**Adjusting biaxial strain in the (0001) plane to reach a set mean nearest-neighbour distance for Si3Ge2C5 (P3m1)**

At which biaxial strain in the (0001) plane does the mean nearest-neighbour distance of Si3Ge2C5 (P3m1) reach 1.9334 Å, within 0.0020 Å? This is answered with PET-OMat-S calculations in UPET. Calculations can be carried out only at the following settings: -3, -1.5, 0, +1.5 and +3 %.

The search starts at 0 %, which gives 1.9177 Å. It is known that stretching a crystal usually moves its atoms apart. With the current value too low, the search moves to +3 %, and the run returns 1.9373 Å. With the target between the values at 0 % and +3 %, the next setting is +1.5 %, in between. The result is 1.9277 Å. None of the available settings gives a result within the tolerance. The target of 1.9334 Å falls between the results of the neighbouring settings +1.5 % and +3 %. +3 % is the closer of the two, with 1.9373 Å, and a straight line between both results meets the target at about +2.4 %.